This section determines, by LDA calculations in SIESTA 5.4.2, the biaxial strain in the (100) plane for which the band gap of Mg2Cd3HgTe6 (Cm) is 0.59 eV, within 0.01 eV. Structural relaxation preceded these calculations and was performed with PBE. Calculations can be carried out only at the following settings: 0, +1, +2 and +3 %.

A first calculation at 0 % gives a value of 0.70 eV. At the limit of the range the value obtained was higher than required. The search therefore moves inward to +2 %, for which the calculation gives 0.59 eV. This result lies within the tolerance, and the search ended.